Runs at different values of the biaxial strain in the (001) plane were performed with PBEsol in VASP in order to bring the mean nearest-neighbour distance of ZnGaInTe4 (I-4) to 2.655 Å, within 0.002 Å. Runs are possible at -3, -1.5, +1.5 and +3 % only, and no other settings were considered.

Starting at +1.5 %, the calculation yields 2.674 Å. The last value was found to be too high. This points to the side of −3 %, because stretching a crystal usually moves its atoms apart, and a value of 2.642 Å was obtained with that setting. The last two runs define a straight line that meets the target near −1.2 %. The closest setting that can be used is −1.5 %, which gives 2.654 Å. The target value, 2.655 Å, is thus reached within the tolerance, and the search was stopped.